Solving for the biaxial strain in the (001) plane at which TiSi2 (Fddd) reaches a target volume per atom

Task: find the biaxial strain in the (001) plane that brings the volume per atom of TiSi2 (Fddd) to 14.28 Å³. The result may deviate by 0.05 Å³. We compute with PET-OMat-S in UPET. We can run the calculation at -2, -1, 0, +1 and +2 %, and at no other setting.

We start at 0 %. The result is 14.14 Å³. The value so far is too low. We know that stretching a crystal usually gives it more volume. The next setting is therefore +2 %. It gives 14.62 Å³. Draw a straight line through the last two points. It meets the target near +0.6 %. At +1 %, the closest setting, we get 14.38 Å³. Setting 0 % and setting +1 % sit next to each other. Their results enclose 14.28 Å³. Neither is within the tolerance. We report +1 %, which gives 14.38 Å³. The target would be reached at about +0.6 % by linear interpolation.